Target for this search: a lattice parameter a of 3.97 Å for GaAlAs2 (P-4m2), within 0.01 Å, set by choosing the pressure. The runs are done with PBEsol in GPAW. We can run the calculations at 0, 1, 2 and 3 GPa, and at no other settings.

Starting at 0 GPa, the calculation gives 4.03 Å. Our value at this stage is too high, and pressure usually shortens the lattice parameters. The next setting is therefore 1 GPa, with a result of 4.01 Å. Next, 3 GPa is chosen as the setting nearest to 3.0 GPa, where a straight line through the last two runs meets the target. It gives 3.97 Å. This lies within the tolerance, so the search ends here.